## A target formation energy among crystals of space group F-43m

Using the unnamed code with r2SCAN, we calculate the formation energy of 12 crystals of space group F-43m one at a time until one comes within 0.10 eV/atom of -1.73 eV/atom. The mean nearest-neighbour distance of every candidate is already known from earlier calculations. The table below collects these values.

```
candidate	mean nearest-neighbour distance (Å)
BaCaAlRuO6	2.086
Fe2CoSn	2.586
Fe2CoSi	2.410
Fe2CoGe	2.465
BaCaScTaO6	2.170
TiMnIrGe	2.585
Fe2CoPb	2.643
InCu4Au	2.600
BaSrZrHfO6	2.249
BaNaSnBiO6	2.225
BaCaRuBO6	1.973
BeSO4	1.482
```

Looking at earlier results for crystals of space group F-43m, a larger mean nearest-neighbour distance usually comes with a higher formation energy. The search makes use of this.

1. The search opens with Fe2CoGe, and its formation energy is -0.10 eV/atom.
2. With the result above the target, we try BaCaAlRuO6, whose mean nearest-neighbour distance of 2.086 Å is smaller. Its result is -2.52 eV/atom.
3. The last two results, joined by a straight line, suggest a mean nearest-neighbour distance of about 2.210 Å. The closest remaining match is BaNaSnBiO6, with 2.225 Å, giving -1.78 eV/atom.

That makes it the crystal the search was after, and it ends after three runs.